Matching a wanted volume per atom with one of the crystals of three elements

Suppose we need a volume per atom of 16.12 Å³, within 0.60 Å³, and have 12 crystals of three elements to choose from. Using PBEsol in VASP, we calculate the volume per atom of one candidate after another.

For guidance we use the mean atomic mass, which is known for all candidates:

```
candidate           mean atomic mass (u)
Ca2GaAg (Amm2)                        64
ZrSiO4 (P2_12_12)                     31
Al2CoAg (P4mm)                        55
Si2Ge2Sn (R3m)                        64
Ge4SeS3 (Cmmm)                        58
Cd3TeS2 (I-4m2)                       88
NaAgCl2 (P3m1)                        50
Cr2CuS4 (I4_1/amd)                    42
LiInO2 (P4/mmm)                       38
GaInO2 (P6_3/mmc)                     54
Hf6AlSn (Pm-3)                       152
Ni8WMo (P4/m)                         75
```

Among crystals of three elements, a higher mean atomic mass mostly goes with a larger volume per atom, according to earlier results. This helps us choose.

The first candidate is Si2Ge2Sn, with a volume per atom of 24.09 Å³. To come down, we choose ZrSiO4, whose mean atomic mass is lower, at 31 u. Its result is 10.01 Å³. The last two results give a linear estimate of about 45 u for the mean atomic mass. Of the remaining crystals, Cr2CuS4, at 42 u, is nearest, and it gives 16.21 Å³. That is close enough to the target of 16.12 Å³, so this crystal is the answer.